The biaxial strain in the (11-20) plane at which the band gap of MgCdSn2O6 (R3) reaches 1.238 eV within 0.010 eV is sought. It is determined by PBE calculations with CP2K. The settings available for runs are limited to -2.4, -1.2, 0, +1.2 and +2.4 %.

A first run is made at -1.2 %, giving 1.416 eV. Too high. A second run at -2.4 % is needed to establish the direction and gives 1.454 eV.

Going the other way, a run at 0 % gives 1.367 eV. A straight line through the last two runs reaches the target at about +3.6 %. The nearest available setting is +2.4 %, which gives 1.241 eV. Since the target is reached within the tolerance, the search is complete.